Suppose we need a minimum direct gap of 3.446 eV, within 0.060 eV, and have 15 crystals that contain gallium to choose from. Using r2SCAN in the unnamed plane-wave code, we calculate the minimum direct gap of one candidate after another. Here are the candidates with their known mean atomic mass:

| candidate | mean atomic mass (u) |
|---|---|
| Ga3As2P (I-4m2) | 65.00 |
| Al2GaB2As5 (Imm2) | 51.99 |
| AlGa2Sb2As (Imm2) | 80.81 |
| Sc3GaInN5 (Imm2) | 38.94 |
| Al2GaIn3N6 (Cm) | 46.02 |
| AlGa2AsP2 (C222_1) | 50.55 |
| Y2ScGaN4 (R3m) | 43.56 |
| Al3Ga2BN6 (P3m1) | 26.27 |
| Ga2BP3 (Cmc2_1) | 40.53 |
| Al3Ga5As4P4 (Cm) | 53.32 |
| YGaIn2N4 (I4/mmm) | 55.54 |
| Ga3InAs2P2 (P3m1) | 66.97 |
| Ga5As3P2 (R3m) | 63.53 |
| Ga2InAs3 (P6_3mc) | 79.84 |
| NbGaO4 (Cmmm) | 37.77 |

We can use a trend from earlier results: in crystals that contain gallium, a higher mean atomic mass usually comes with a smaller minimum direct gap.

Starting with NbGaO4, we get a minimum direct gap of 2.038 eV. The result is below the target, so we move to a lower mean atomic mass. The crystal Al3Ga2BN6, at 26.27 u, gives 3.477 eV. This is the crystal we were looking for.